The thickness of a film with (100) faces at which the density of states near the Fermi level of WMoSi4 (Cmmm) reaches 0.73 states/eV per atom, within 0.01 states/eV per atom, was determined from PBE calculations performed with the unnamed code. The available settings are restricted to 4.6, 6.8, 9.1 and 11.4 Å.

A first run at 11.4 Å gave 0.45 states/eV per atom. The first run was performed at an end of the range of settings and fell short of the target. The remaining candidates therefore lay on one side only, and the calculation was repeated with 6.8 Å, giving 0.66 states/eV per atom.

A further step in the same direction was taken to 4.6 Å, because the previous one had fallen short. This gave 0.73 states/eV per atom. This result agrees with the target within the tolerance, so that no further runs were required.

All runs described above are listed in the following table in the order in which they were performed.

| thickness (Å) | DOS within 0.2 eV of the Fermi level (states/eV per atom) |
|---|---|
| 11.4 | 0.45 |
| 6.8 | 0.66 |
| 4.6 | 0.73 |